Which of 11 crystals with the zinc-blende structure has an estimated Vickers hardness of 28.55 GPa, within 1.00 GPa? Candidates were calculated one at a time using PBE+D3 in VASP. The table below records the mean nearest-neighbour distance of each candidate, as obtained in earlier calculations.

| candidate | mean nearest-neighbour distance (Å) |
|---|---|
| BAs | 2.0740 |
| GaAs | 2.4718 |
| InSb | 2.8481 |
| InAs | 2.6582 |
| BP | 1.9587 |
| SiC | 1.8906 |
| AlSb | 2.6829 |
| BN | 1.5658 |
| SnC | 2.1978 |
| AlAs | 2.4673 |
| GaSb | 2.6722 |

For crystals with the zinc-blende structure, earlier results indicated that the estimated Vickers hardness was mostly lower where the mean nearest-neighbour distance was larger. The search made use of this.

The search started with AlSb, which gave 4.45 GPa. The value was below the target. BAs followed, with a smaller mean nearest-neighbour distance of 2.0740 Å, and yielded 19.23 GPa. By linear estimate, the target corresponded to a mean nearest-neighbour distance of about 1.6900 Å. BN was the closest remaining match at 1.5658 Å and gave 58.84 GPa. The last two results, joined by a straight line, indicated a mean nearest-neighbour distance of roughly 1.9544 Å. The next candidate was BP (1.9587 Å), giving 25.13 GPa. Drawing a straight line through the last two points gave a mean nearest-neighbour distance of about 1.9188 Å. SiC, with 1.8906 Å, was nearest among those left and yielded 28.73 GPa. This crystal satisfied the criterion, and the search was closed.